Which of 12 crystals that contain selenium has a density of 5.92 g/cm³, to within 0.10 g/cm³? We calculate the density with MACE-MPA-0 in MACE, one candidate at a time. We start from the mean atomic mass of the candidates, known in advance and given in the following table.

<table>
<tr><th>candidate</th><th>structure</th><th>mean atomic mass (u)</th></tr>
<tr><td>VCrSe4</td><td>Imma</td><td>69.80</td></tr>
<tr><td>CuSe</td><td>P6_3/mmc</td><td>71.26</td></tr>
<tr><td>ZnSe</td><td>wurtzite</td><td>72.18</td></tr>
<tr><td>TaAsSe4</td><td>Cmmm</td><td>95.29</td></tr>
<tr><td>Mg3Zn5SeS7</td><td>P3m1</td><td>43.95</td></tr>
<tr><td>MgPb2TeSe2</td><td>Immm</td><td>120.71</td></tr>
<tr><td>Ba2TaBiSe6</td><td>Fm-3m</td><td>113.84</td></tr>
<tr><td>BaSe</td><td>rock salt</td><td>108.15</td></tr>
<tr><td>MgAg2GeSe4</td><td>I-4</td><td>78.57</td></tr>
<tr><td>FeH2SeO5</td><td>C2/c</td><td>24.09</td></tr>
<tr><td>Zn4Te2SeS</td><td>P4mm</td><td>78.47</td></tr>
<tr><td>SiSnSe4</td><td>Fmm2</td><td>77.11</td></tr>
</table>

We let earlier results for crystals that contain selenium guide the choice. In those, a higher mean atomic mass mostly came with a higher density.

Our first candidate, MgAg2GeSe4, has a density of 4.89 g/cm³. We fall short of the target, so the next candidate is BaSe, with a higher mean atomic mass of 108.15 u. Its result is 4.84 g/cm³. Contrary to the rule of thumb, BaSe took us further from the target. The mean atomic mass is evidently not the only factor, so we carry on. Since we are below the target, we choose a crystal with a higher mean atomic mass. MgPb2TeSe2, at 120.71 u, gives 6.94 g/cm³. The last two results, joined by a straight line, reach the target at a mean atomic mass of roughly 114.61 u. Ba2TaBiSe6, with 113.84 u, is the nearest candidate left, and its result is 5.98 g/cm³. This crystal meets the requirement, which completes the search.